Tuning the ionisation energy of MoSe2 (P6_3/mmc) through the number of layers

Calculations with GPAW 26.7.0, using r2SCAN, are employed to determine the number of layers at which the ionisation energy of MoSe2 (P6_3/mmc) equals 5.13 eV to within 0.01 eV. Before these calculations, the structures were relaxed using PBE+D3(BJ). Calculations are, however, available only at 1, 2, 3 and 4 layers, so the answer must be drawn from these settings alone.

We begin at 2 layers, which gives 5.26 eV.

This is too high, and a single run does not show in which direction to proceed, so a second run is made at 4 layers. It gives 5.14 eV.

After two runs, the setting 4 layers yields 5.14 eV, which satisfies the target of 5.13 eV.